Among 13 crystals that contain zinc, one with a Debye temperature of 358.3 K within 10.0 K is sought. Each candidate is calculated separately using r2SCAN in the unnamed plane-wave code. The following table gives the known mean atomic mass of every candidate.

| candidate | structure | mean atomic mass (u) |
|---|---|---|
| ZnHg2Te3 | Imm2 | 141.6 |
| MgZnO2 | P3m1 | 30.4 |
| ZnO | rock salt | 40.7 |
| YZn2 | cubic Laves | 73.2 |
| Li4Zn4AsP3 | P-43m | 38.1 |
| HfZn2 | cubic Laves | 103.1 |
| Zn3CdO4 | P-43m | 46.6 |
| ZnWO3 | C2/m | 59.4 |
| Sr2ZnAsP | Cmc2_1 | 69.3 |
| MgZnGe4O10 | Amm2 | 33.8 |
| LaZn | CsCl type | 102.1 |
| ZnCd2Se2S | I-4m2 | 80.0 |
| Zn5HgTe5S | P3m1 | 99.8 |

For crystals that contain zinc, earlier results indicate that the Debye temperature is mostly lower when the mean atomic mass is higher. This rule guided the next choice. Starting with Zn5HgTe5S, the calculated Debye temperature is 210.4 K. The value is below the target, and ZnWO3, with a lower mean atomic mass of 59.4 u, is tried next. It gives 354.5 K. The result matches the target of 358.3 K, so this is the crystal sought. The search took two runs.